Biaxial strain in the (0001) plane as a means of adjusting the mean nearest-neighbour distance of GaIn2As3 (P3m1)

We sought the biaxial strain in the (0001) plane at which the mean nearest-neighbour distance of GaIn2As3 (P3m1) reaches 2.571 Å, within 0.002 Å, using PET-OMat-S+D3(BJ) calculations in UPET. Calculations are available only at 0, +1.5, +3 and +4.5 %.

The first run, at +4.5 %, gave 2.588 Å.

So far the result is too high. It is known that stretching a crystal usually moves its atoms apart. The search therefore moves to +1.5 %. There the value is 2.570 Å.

This lies within the tolerance of the target value. No further runs are needed.

An interpolation between the runs places the exact value of 2.571 Å at about +1.67 %.